Calculations with r2SCAN in the unnamed plane-wave code are used to search 9 films with (001) faces that contain selenium for one with a work function of 5.39 eV, within 0.06 eV. Only one candidate is calculated at a time. Earlier calculations provide the mean nearest-neighbour distance for every candidate, as given in the following table.

<table>
<tr><th>candidate</th><th>crystal structure</th><th>film</th><th>mean nearest-neighbour distance (Å)</th></tr>
<tr><td>PdSe2(001)</td><td>Pa-3</td><td>12.7 Å</td><td>2.4510</td></tr>
<tr><td>IrSnSe(001)</td><td>P2_1/c</td><td>8.9 Å</td><td>2.4794</td></tr>
<tr><td>ThBiSe(001)</td><td>P4/nmm</td><td>8.7 Å</td><td>3.1717</td></tr>
<tr><td>CsSeO4(001)</td><td>I4_1/amd</td><td>10.9 Å</td><td>1.8894</td></tr>
<tr><td>NbPSe(001)</td><td>Immm</td><td>6.2 Å</td><td>2.5141</td></tr>
<tr><td>TiSe(001)</td><td>Pnma</td><td>9.4 Å</td><td>2.5444</td></tr>
<tr><td>Ni3Se4(001)</td><td>C2/m</td><td>15.8 Å</td><td>2.3470</td></tr>
<tr><td>CuPSe(001)</td><td>Pnma</td><td>8.0 Å</td><td>2.2042</td></tr>
<tr><td>Ta4InTe4Se4(001)</td><td>F-43m</td><td>16.8 Å</td><td>2.6083</td></tr>
</table>

Earlier results for films with (001) faces that contain selenium show that those with a larger mean nearest-neighbour distance mostly have a smaller work function. This is used to guide the choice of the next candidate.

The first candidate is IrSnSe(001), and its work function is found to be 4.81 eV.

A value below the target calls for a crystal with a smaller mean nearest-neighbour distance. The choice falls on Ni3Se4(001) (2.3470 Å), which yields 5.39 eV.

This crystal is therefore the one sought, and the search is ended.